**Screening of crystals of four elements for mean nearest-neighbour distance**

This memo describes a search among 10 crystals of four elements for one with a mean nearest-neighbour distance of 2.75 Å, within 0.02 Å. Candidates are calculated one by one with r2SCAN+SOC in the unnamed code. For all candidates, the mean atomic mass is available in advance, as given in the following table.

```
candidate,mean atomic mass (u)
Cu2ZnSnS4 (I-4),54.9
In2CuSbSe2 (I-4m2),95.5
AlIn3PN3 (P3m1),55.6
Al2InBiAs2 (P3m1),87.9
IrRuWMo (Pmmm),143.3
HfTaVC3 (Imm2),74.4
BaCaTi2O6 (Fm-3m),36.9
AlCu2BSe4 (I-4),60.1
Ta2RuCN2 (Pm),83.8
TiCuIrW (P4mm),121.9
```

Among crystals of four elements, a higher mean atomic mass has in earlier results mostly gone with a larger mean nearest-neighbour distance. The choice of candidates is guided accordingly.

A first calculation, for HfTaVC3, gives 2.19 Å. With the result too low, a candidate with a higher mean atomic mass is selected, namely IrRuWMo at 143.3 u. It yields 2.74 Å. The search is therefore complete, with this crystal as the result after two runs.